The aim is to find, among 11 crystals that contain nickel, one with a volume per atom of 12.233 Å³, within 0.100 Å³. Candidates are calculated one by one with SevenNet-l3i5 in SevenNet 0.13.0. The candidates and their known mean atomic masses:

```
candidate    structure  mean atomic mass (u)
YCoNi3B           C222                    56
Al3CoNiPt         P4mm                    66
Fe4Co6NiPt        Fmm2                    69
TiNiMo2Ge8          Pm                    73
Ni4SiGe         Pmc2_1                    56
Fe6Ni3IrRu2       Cmmm                    75
Fe2NiPt         P4/mmm                    91
MnNi2Sb        Heusler                    74
AlNi4Si          P-6m2                    48
MnAl4Co2Ni      P4/mmm                    42
La2NiSiO6          P-1                    46
```

Within crystals that contain nickel, earlier results indicate that the volume per atom is mostly larger where the mean atomic mass is higher. This guides which candidate comes next.

The first candidate is Fe2NiPt, with a volume per atom of 12.604 Å³.

The value exceeds the target, which points to a lower mean atomic mass. Fe6Ni3IrRu2, with 75 u, gives 12.170 Å³.

This crystal is the one sought, and the search ends.